## Tuning the mean nearest-neighbour distance of Cu10Hg2Sb4S13 (I-42m) by biaxial strain in the (001) plane

For Cu10Hg2Sb4S13 (I-42m), the mean nearest-neighbour distance should reach 2.304 Å, give or take 0.001 Å. The setting varied is the biaxial strain in the (001) plane, and each run uses PBEsol in GPAW. Runs are available only at the following settings: -2, -1, 0, +1 and +2 %.

A first run at 0 % yields 2.298 Å. So far the result is too low. It is known that stretching a crystal usually moves its atoms apart, which points the search toward +1 %. That run gives 2.304 Å. The result lies within the tolerance, and the search is finished.